Crystals of two elements screened for a target minimum direct gap

Which of 12 crystals of two elements has a minimum direct gap of 4.85 eV, to within 0.20 eV? Candidates are calculated one after another with r2SCAN+D3(BJ) in the unnamed code.

The table below shows the volume per atom of each candidate, as obtained in earlier calculations.

```
candidate  structure  volume per atom (Å³)
La2O3          P-3m1                  16.3
ZnS           P6_3mc                  19.3
ZrO2        I4_1/amd                  14.3
GeN2            Pa-3                   8.5
BiCl            C2/m                  31.4
Y2O3            Ia-3                  14.8
GaN              R3m                  11.3
CI4             C2/c                  38.5
BiBr            C2/m                  35.1
Bi2Te3           R3m                  35.4
BiSe2           C2/m                  27.8
BiS2            C2/m                  24.0
```

Earlier results for crystals of two elements show that those with a larger volume per atom mostly have a smaller minimum direct gap. This trend guides the choice of the next candidate.

For the first candidate, CI4, the calculation yields 1.33 eV. With the value too low, Y2O3 is chosen next for its smaller volume per atom of 14.8 Å³. The calculation returns 4.73 eV. This is close enough to the target of 4.85 eV, and the search concludes with this crystal after two runs.